### Search over the biaxial strain in the (001) plane for a target mean nearest-neighbour distance of MnFe2Ni9 (Cmmm)

We searched for the biaxial strain in the (001) plane that brought the mean nearest-neighbour distance of MnFe2Ni9 (Cmmm) to 2.426 Å, within 0.002 Å, using PBEsol calculations performed with VASP. The grid of settings comprised -1.5, -1, -0.5 and 0 % only.

Starting at 0 %, we obtained 2.456 Å.

The value obtained so far was too high. Since stretching a crystal usually moves its atoms apart, the next run used -1 %, which gave 2.433 Å.

A straight line through the last two runs reached the target at about -1.30 %. The nearest available setting was -1.5 %, which gave 2.422 Å.

Although the target of 2.426 Å fell between the results of the adjacent settings -1.5 % and -1 %, neither was within the tolerance. The nearest result was 2.422 Å, obtained with -1.5 %. Interpolating linearly gave an estimate of about -1.32 % for the target.